Goal for CdZnS2 (P3m1): find the strain along [0001] under uniaxial stress that gives a volume per atom of 22.255 Å³, to within 0.020 Å³. Runs are done in LAMMPS 22 Jul 2025 at the Stillinger-Weber level. Runs can be done only at -1, 0, +1 and +2 %.

Starting at -1 %, the calculation gives 22.056 Å³.
Current value too low. As stretching a crystal usually gives it more volume, +1 % is the setting to try now. It gives 22.268 Å³.
Close enough to 22.255 Å³. Stopped after two runs.
Interpolation between the runs puts exactly 22.255 Å³ at about +0.88 %.